Our aim was to tune the pressure until the volume per atom of AlIn3Sb2N2 (Cmm2) came within 0.1 Å³ of 23.0 Å³. All runs were done in CP2K with rev-vdW-DF2. The runs were limited to 0, 1, 2 and 3 GPa, so no other settings were available to us.

We started at 3 GPa and got 22.0 Å³.

So far the value is too low. We know that pressure lowers the volume per atom, so the next step was 1 GPa, which gave 22.6 Å³.

Drawing a straight line through the last two results puts the target near −0.3 GPa, so we ran the closest available setting, 0 GPa, and got 23.0 Å³.

We stopped here, since this result is within the tolerance. In total the search took three runs.

Below is a table of all the runs mentioned above, kept in the order in which they were run.

| pressure (GPa) | volume per atom (Å³) |
|---|---|
| 3 | 22.0 |
| 1 | 22.6 |
| 0 | 23.0 |